This section describes a search among 14 crystals of 5 elements for a formation energy of -0.401 eV/atom, within a tolerance of 0.100 eV/atom. Each candidate was calculated in turn with PBEsol as implemented in the unnamed plane-wave code. For each candidate, the mean nearest-neighbour distance is already known from earlier calculations, as listed below.

\begin{tabular}{lrr}
\hline
candidate & structure & mean nearest-neighbour distance (Å) \\
\hline
Al5In2Sb3AsP3 & Cm & 2.486 \\
Al2GaIn3As3P3 & Cm & 2.469 \\
YSc3Al4In4N12 & P3m1 & 2.171 \\
BaSrZrTiO6 & Pm & 2.103 \\
Al2Ga2SbAs2P & P2 & 2.444 \\
CdAg2SnTe3S & Cc & 2.594 \\
Y3ScAl4In4N12 & P3m1 & 2.202 \\
Li2ZnGeTe2Se2 & P1 & 2.478 \\
Ba2SrCaNb2O9 & P-3m1 & 2.141 \\
ZrTiSnPbO6 & Pmm2 & 2.013 \\
ScNi6TeC2S & Pm & 1.991 \\
Sr3TaAl3Si2O14 & P321 & 1.811 \\
Ba2CoCu2Se2O2 & I4/mmm & 2.350 \\
ZnGa2CdCu2S6 & P1 & 2.293 \\
\hline
\end{tabular}

For crystals of 5 elements, earlier results indicate that the formation energy is mostly higher where the mean nearest-neighbour distance is larger. The choice of candidates follows this trend.

The search begins with Sr3TaAl3Si2O14. Its formation energy is -3.109 eV/atom. This is below the target, so we turned to Ba2CoCu2Se2O2, whose mean nearest-neighbour distance of 2.350 Å is larger. Its result is -1.307 eV/atom. This is too low, so the next candidate should have a larger mean nearest-neighbour distance. We chose Al5In2Sb3AsP3, with a mean nearest-neighbour distance of 2.486 Å, which gives -0.257 eV/atom. From the last two results, a straight line suggests a mean nearest-neighbour distance of about 2.467 Å. The nearest candidate still available is Al2GaIn3As3P3, with 2.469 Å, and its result is -0.281 eV/atom. This is too high, so the next candidate should have a smaller mean nearest-neighbour distance. We chose Al2Ga2SbAs2P, with a mean nearest-neighbour distance of 2.444 Å, which gives -0.300 eV/atom. The search did not yield a suitable crystal for the target of -0.401 eV/atom. Based on the values obtained and the rule used to choose candidates, such a crystal should have a mean nearest-neighbour distance between 2.350 Å and 2.444 Å. There is no untried candidate in this range. The nearest value was that of Al2Ga2SbAs2P, -0.300 eV/atom.